Tuning the strain normal to the plane of Mg3TeSe2 (P3m1) by biaxial strain in the (0001) plane

We search for the biaxial strain in the (0001) plane at which the strain normal to the plane of Mg3TeSe2 (P3m1) reaches −1.463 % within 0.100 %, computing each run with PET-OMat-S in UPET. We restrict the calculations to the settings -1.5, -0.75, +0.75 and +1.5 %, since the setup admits no others.

We start at −1.5 % and obtain 1.292 %. So far the value is too high. We know that a crystal that is stretched in a plane usually gets thinner across it. The next run therefore uses −0.75 % and returns 0.647 %. Drawing a straight line through the last two results, we expect the target at about +1.70 %. The run at +1.5 %, the nearest setting, yields −1.429 %. This lies within the tolerance, and the search ends after three runs.

The table that follows gives the complete list of runs, ordered as we perform them.

```
strain (%)  normal strain (%)
−1.5                    1.292
−0.75                   0.647
1.5                    −1.429
```